Goal: which of 10 films with (110) faces has an electron affinity of 3.59 eV, within 0.07 eV? Electron affinity calculated one candidate at a time, with HSE06 in the unnamed code. Earlier calculations give the band gap of each candidate. They are listed below.

| candidate | crystal structure | film | band gap (eV) |
|---|---|---|---|
| SrGeF6(110) | Fm-3m | 5.9 Å | 7.555 |
| Cu2SiS3(110) | Cmc2_1 | 10.9 Å | 2.542 |
| GaAlAs2(110) | I-42d | 18.0 Å | 1.548 |
| In2GeTe(110) | I-42d | 9.0 Å | 1.298 |
| Sr2SnO4(110) | Cmce | 13.0 Å | 3.997 |
| Cd2SeS(110) | I-42d | 8.4 Å | 2.414 |
| HfO2(110) | P2_1/c | 3.6 Å | 5.476 |
| Ca2Ge3O8(110) | C2/m | 10.3 Å | 4.830 |
| Ga2GeTe(110) | I-42d | 4.2 Å | 1.689 |
| Ti3Pb2O8(110) | C2/m | 10.6 Å | 3.830 |

We pick using a trend seen before in films with (110) faces. Those with a larger band gap mostly have a smaller electron affinity. The trend is not assumed beyond films with (110) faces.

Started with HfO2(110). Got 2.06 eV. Too low a result points to a smaller band gap, and In2GeTe(110), at 1.298 eV, is calculated next, yielding 3.63 eV. This is the crystal we were looking for. The search ends.